### A target effective electron mass among crystals of three elements

This search goes through 10 crystals of three elements to find an effective electron mass of 0.42 mₑ, within 0.04 mₑ. One candidate is calculated at a time, using PBE in VASP. The band gap of each candidate is known from earlier calculations:

```
candidate  structure  band gap (eV)
Ba3HfO5       I4/mcm            2.6
Mg5Cd2O7      I4/mmm            1.2
ZnTl2Br4        P2_1            3.6
Si3SnO8          P-4            3.8
Zr3N2O3       Cmc2_1            2.8
Rb5AuSb2        R-3m            0.6
Mg4ZnS5         C2/m            1.9
Al4InN5          R3m            1.3
LiAlTe2          R3m            0.3
MgMnSe2        P-4m2            2.0
```

Among crystals of three elements, a larger band gap mostly goes with a larger effective electron mass, according to earlier results. The search uses this as a guide. Al4InN5 is calculated first. The result is 0.28 mₑ. Too low. The search moves to a larger band gap and takes Mg4ZnS5 (1.9 eV). Its result is 0.36 mₑ. The last two results, on a straight line, point to a band gap of about 2.4 eV. Among those left, Ba3HfO5 is closest with 2.6 eV. Its result is 0.40 mₑ. This is the crystal the search was aiming for.